We search 14 crystals of space group R-3m for a maximum zone-centre phonon frequency without LO shift of 681.9 cm⁻¹, within 20.0 cm⁻¹, running r2SCAN in VASP on a single candidate at each step. Below, each candidate appears with its known mean atomic mass.

| candidate | mean atomic mass (u) |
|---|---|
| ScInN2 | 46.9 |
| ScTlSe2 | 101.8 |
| KLaO2 | 52.5 |
| GaSbN2 | 54.9 |
| SrCN2 | 31.9 |
| Cu | 63.5 |
| MgHf | 101.4 |
| CsAsF6 | 40.2 |
| TlBiSe2 | 142.8 |
| KYO2 | 40.0 |
| Al2CO | 20.5 |
| Ca2NCl | 32.4 |
| BaSiF6 | 34.9 |
| GaN | 41.9 |

Earlier results for crystals of space group R-3m show that those with a higher mean atomic mass mostly have a lower maximum zone-centre phonon frequency without LO shift. This guides the choice of the next candidate.

A calculation on BaSiF6 opens the search and returns 725.8 cm⁻¹. The result lies above the target. We move to a higher mean atomic mass and take CsAsF6 (40.2 u), which yields 692.2 cm⁻¹. This crystal is the one the search looks for, so the search ends here.